## The number of layers at which BN (Fmm2) reaches a chosen ionisation energy

For BN (Fmm2), the aim was to find the number of layers at which the ionisation energy reaches 5.917 eV, to within 0.006 eV. The calculations were made with rev-vdW-DF2 in Quantum ESPRESSO 7.5. Runs are possible only at the following settings: 1, 2, 3 and 5 layers.

The starting point was 5 layers, where the result was 5.861 eV. 2 layers was tried next, because the first run, made at the end of the range of settings, gave a value that was too low and left candidates on one side only. It gave 5.915 eV. As this is within the tolerance, no further runs were needed. The search took two runs in total.